The Fermi velocity of crystals of two elements and the choice of a suitable crystal

Among 10 crystals of two elements, one is sought whose Fermi velocity equals 2.4 ×10⁵ m/s within 0.2 ×10⁵ m/s. The candidates are calculated one after the other with LDA in GPAW 26.7.0. The table below lists the mean nearest-neighbour distance of each candidate, as obtained in earlier calculations.

```
candidate           mean nearest-neighbour distance (Å)
TaMo (CsCl type)                                  2.746
HfIr (P4/mmm)                                     2.798
FeRu (CsCl type)                                  2.498
VSe (WC type)                                     2.466
MoN (WC type)                                     2.150
NiRh2 (P-3m1)                                     2.526
LaPd3 (Cu3Au type)                                2.912
VO2 (fluorite)                                    2.015
Ca2N (R-3m)                                       2.378
V3W (P4/mmm)                                      2.583
```

Among crystals of two elements, a larger mean nearest-neighbour distance has in earlier results mostly gone with a higher Fermi velocity, and the search is guided accordingly.

For TaMo, the first candidate, the calculation gives 8.6 ×10⁵ m/s. The result lies above the target. The next choice is therefore VO2, whose mean nearest-neighbour distance of 2.015 Å is smaller. Its result is 1.5 ×10⁵ m/s. The last two results, joined by a straight line, point to a mean nearest-neighbour distance of about 2.108 Å. The nearest candidate left is MoN (2.150 Å), which gives 6.5 ×10⁵ m/s. The search therefore ends without a match. On the evidence of the results so far and the rule that guided the search, the wanted crystal should have a mean nearest-neighbour distance between 2.015 Å and 2.150 Å, yet none of the untried candidates falls within that interval. The closest value obtained was that of VO2, at 1.5 ×10⁵ m/s.